Identification of a crystal with a specified elastic constant C12 among crystals of space group Pn-3m

The following question is considered: which of 12 crystals of space group Pn-3m has an elastic constant C12 of 124.07 GPa, within 2.00 GPa? The elastic constant C12 is obtained with PET-OMAD-S in UPET, one candidate after another.

From earlier calculations, the mean nearest-neighbour distance is known for each of the candidates. The table below gives these values.

| candidate | mean nearest-neighbour distance (Å) |
|---|---|
| Ag2Se | 2.4234 |
| In2O | 2.1859 |
| Mg3Bi2 | 2.9294 |
| Au2Se | 2.3804 |
| Na2O | 2.1637 |
| Cu2S | 2.1098 |
| Cd3Sb2 | 2.8996 |
| Na2Se | 2.7006 |
| Cu2O | 1.8294 |
| Ag2O | 2.0397 |
| Cu2Se | 2.2252 |
| Hg3As2 | 2.7799 |

The selection makes use of the observation, from earlier results for crystals of space group Pn-3m, that a larger mean nearest-neighbour distance is mostly accompanied by a lower elastic constant C12.

For the first candidate, Cu2Se, the calculation gives 66.75 GPa.

Since the value falls short of the target, a candidate with a smaller mean nearest-neighbour distance is chosen, namely Cu2O (1.8294 Å). The calculation yields 124.30 GPa.

This crystal meets the target of 124.07 GPa within the tolerance and is thus the one that was sought. The search required two runs.